**Minimum direct gap of crystals that contain aluminium: search for a target value**

Calculations with PBE0 in VASP determine the minimum direct gap of 12 crystals that contain aluminium, one at a time, until one comes to 2.6 eV, within 0.2 eV. Before these calculations, all structures had been relaxed with PBEsol.

The candidates and their known mean atomic masses are:

\begin{tabular}{lrr}
\hline
candidate & structure & mean atomic mass (u) \\
\hline
AlIn3P4 & P-4m2 & 62 \\
Lu2ScAlO6 & P4/mmm & 52 \\
ScAl4GaN6 & Cm & 26 \\
AlGa4As4N & I-4m2 & 62 \\
Al6SbAsP4 & Cm & 40 \\
Sc3AlN4 & I4/mmm & 27 \\
AlIn2SbP2 & Imm2 & 73 \\
SrZrAl2O6 & R32 & 33 \\
Al4BiSbP2 & Pmm2 & 63 \\
Y2AlInN4 & P2/m & 47 \\
AlGa3P4 & P-4m2 & 45 \\
AlAs & wurtzite & 51 \\
\hline
\end{tabular}

The choice among crystals that contain aluminium is guided by earlier results. Within crystals that contain aluminium, a higher mean atomic mass mostly comes with a smaller minimum direct gap.

For ScAl4GaN6, the first candidate, the minimum direct gap comes out as 5.7 eV. This is too high, so a crystal with a higher mean atomic mass is next: Lu2ScAlO6, at 52 u. It gives 4.9 eV. The result exceeds the target. AlIn2SbP2, whose mean atomic mass is higher at 73 u, follows and gives 1.8 eV. A linear estimate from the last two results gives a mean atomic mass of about 68 u. Of the remaining candidates, Al4BiSbP2 (63 u) is closest. It yields 1.6 eV. Al4BiSbP2 goes against the rule of thumb and moves away from the target. Other factors than the mean atomic mass play a part, and the search goes on. With the value too low, the next candidate is AlIn3P4, with a lower mean atomic mass (62 u). It yields 2.6 eV. This is the crystal sought. The search took five runs.